Using r2SCAN calculations in the unnamed plane-wave code, one crystal at a time, we look among 9 crystals that contain antimony for a Young's modulus of 192.54 GPa, within 5.00 GPa.

The volume per atom of every candidate is already known from earlier calculations, and the values are collected in the following table.

| candidate | structure | volume per atom (Å³) |
|---|---|---|
| GaPb2SbO6 | P4/mmm | 12.5 |
| VFeSb | half-Heusler | 15.9 |
| NaMgSb | P4/nmm | 27.4 |
| AlB2SbP2 | P3m1 | 16.8 |
| V2Fe2BiSb | P-4m2 | 16.4 |
| AlB2SbAsP | Cm | 17.5 |
| Ga4Sb3P | P-43m | 26.5 |
| Ba2LaSbO6 | R-3 | 16.2 |
| In4GeSb2Se | I-42m | 32.5 |

For crystals that contain antimony, earlier results indicate that volume per atom and Young's modulus mostly run against each other. A larger volume per atom tends to mean a smaller value of Young's modulus, and we let this steer the search.

The search opens with In4GeSb2Se, whose Young's modulus is 56.19 GPa. Since the result is too low, we choose AlB2SbP2, whose volume per atom of 16.8 Å³ is smaller. The calculation gives 193.12 GPa. We have therefore found the crystal we were looking for, after two runs in total.